A search among crystals that contain barium for a wanted value of volume per atom

The aim was to find, among 10 crystals that contain barium, a crystal whose volume per atom is 12.314 Å³ to within 0.600 Å³. Each candidate was calculated separately using PBEsol+D3 in SIESTA. Below, the candidates are listed with their mean atomic mass, known in advance.

| candidate | structure | mean atomic mass (u) |
|---|---|---|
| BaBrF | P4/nmm | 78.74 |
| Ba4As2O | I4/mmm | 102.17 |
| BaSrCl4 | P4/mmm | 61.12 |
| BaSrO4 | I422 | 48.16 |
| BaCO3 | R-3c | 39.47 |
| Ba2GeO4 | I4/mmm | 58.76 |
| Ba2BiSbO6 | Fm-3m | 70.14 |
| BaLi2MgAs2O8 | P-3 | 32.38 |
| BaSrO4 | Cmmm | 48.16 |
| BaGaSiH | P3m1 | 59.04 |

For crystals that contain barium, previous results indicate that the mean atomic mass and the volume per atom tend to rise together: where the mean atomic mass is higher, the volume per atom is mostly larger as well. This informs the order of candidates.

The first candidate is BaCO3, with a calculated volume per atom of 16.398 Å³. That is too high, so the next candidate should have a lower mean atomic mass: BaLi2MgAs2O8, at 32.38 u. It gave 11.929 Å³. That matches the target of 12.314 Å³, so this crystal is the one looked for.